The aim was to find which of 12 crystals that contain tungsten had a formation energy of -0.392 eV/atom, within 0.020 eV/atom. The formation energy was calculated with PBEsol in VASP for one candidate at a time.

The following table records the volume per atom of the candidates, taken from calculations made earlier.

| candidate | structure | volume per atom (Å³) |
|---|---|---|
| WMo | CsCl type | 15.52 |
| NbWMo2 | P2/m | 15.90 |
| TiW3 | Ama2 | 15.72 |
| TiAlW | P-6m2 | 15.54 |
| V3W2MoSi3 | I4mm | 13.68 |
| VWN2 | P4/mmm | 9.35 |
| TaWSi2Ge2 | Amm2 | 14.62 |
| Ta3Nb4WC4 | P3m1 | 13.54 |
| W2SiGeO8 | Cmm2 | 9.82 |
| TaW4 | Fmmm | 16.04 |
| PtWMo2 | P4/mmm | 15.21 |
| ZrTa4WC6 | P3m1 | 11.09 |

Among crystals that contain tungsten, a larger volume per atom had been found mostly to go with a higher formation energy in earlier results. The search made use of this trend.

TiW3 was calculated first, and its formation energy was found to be 0.051 eV/atom. Being too high, the result led to the choice of V3W2MoSi3, a crystal with a smaller volume per atom of 13.68 Å³, which yielded -0.254 eV/atom. A linear estimate based on the last two results gave a volume per atom of about 12.76 Å³. The candidate Ta3Nb4WC4, with 13.54 Å³, was closest and resulted in -0.546 eV/atom. After three runs, the search was closed without a result. The rule that guided it, applied to the values already obtained, called for a volume per atom between 13.54 Å³ and 13.68 Å³. No candidate that remained untried fell within these bounds, and the nearest value found was -0.254 eV/atom, for V3W2MoSi3.